### The formation energy of crystals that contain aluminium and a search for a target value

Here we search 15 crystals that contain aluminium for a formation energy of −0.6560 eV/atom. The tolerance is 0.0500 eV/atom. We calculate one candidate after the other with PBE in VASP. From earlier calculations, each candidate has a known mean nearest-neighbour distance. The table collects them.

| candidate | mean nearest-neighbour distance (Å) |
|---|---|
| ScAlN2 (P4/mmm) | 2.17 |
| Al5GaSb4AsP (Pm) | 2.55 |
| Li4Al2CdPd (R3m) | 2.64 |
| SrCaAl7Ge (P4mm) | 2.77 |
| AlGaIn2Sb4 (P1) | 2.74 |
| Al4Co2NiPt (P4/mmm) | 2.51 |
| Al2Ru (Fddd) | 2.59 |
| Ta2NbAl9 (C2/m) | 2.72 |
| MgZnAl4O8 (F-43m) | 1.94 |
| AlW3C2 (P6_3/mmc) | 2.25 |
| ZnAlGaSe4 (I-4) | 2.44 |
| AlAu (CsCl type) | 2.79 |
| AlNiCuAu (F-43m) | 2.61 |
| AlGaSe3 (R3c) | 2.55 |
| Al3Ga2As3N2 (R3m) | 2.18 |

To choose, we use what earlier results show for crystals that contain aluminium. Those with a larger mean nearest-neighbour distance mostly have a higher formation energy as well. We start with ZnAlGaSe4. The result is −0.7370 eV/atom. The result is too low. We move to a larger mean nearest-neighbour distance and take Al4Co2NiPt (2.51 Å). It gives −0.6904 eV/atom. It meets the target within the tolerance. We have found our crystal.